We want to find the share of Se replaced by S at which SiGeSn2Se8 (single layer) has a mean nearest-neighbour distance of 2.468 Å, allowing 0.008 Å either way. Each run is a calculation with PBE in VASP. Runs are available at 0, 25, 50, 75 and 100 % and at no other settings.

We start at 75 % and get 2.442 Å. The value is below the target, but a single run does not show the direction. A second run at 50 % gives 2.469 Å. That result is close enough to 2.468 Å, and we can stop.